Using CP2K with PBE, the volume per atom is calculated for one of 11 crystals that contain arsenic after another, until one comes within 0.60 Å³ of 25.64 Å³.

To guide the choice, the mean atomic mass is known for all candidates:

| candidate | structure | mean atomic mass (u) |
|---|---|---|
| AlBAs2 | Cm | 46.9 |
| In4Sb3As | P-43m | 112.4 |
| Ga2In2As3P | P3m1 | 78.1 |
| In4As3P | R3m | 89.4 |
| Sb2AsP | R3m | 87.4 |
| Al2In5As6P | Imm2 | 79.2 |
| CaAl2GaAs | P3m1 | 47.7 |
| In2SbAs | R3m | 106.6 |
| B2AsN | P3m1 | 27.6 |
| Al4SbAs3 | Cm | 56.8 |
| AlGaIn2AsP3 | Pmm2 | 61.8 |

The choice here is guided by earlier results for crystals that contain arsenic, where a higher mean atomic mass has mostly come with a larger volume per atom. The first crystal calculated is Al2In5As6P. Its volume per atom is 27.54 Å³. That is above the target. Next comes Ga2In2As3P, with a lower mean atomic mass of 78.1 u, and it gives 26.14 Å³. This meets the target: Ga2In2As3P, with 26.14 Å³, found after two runs.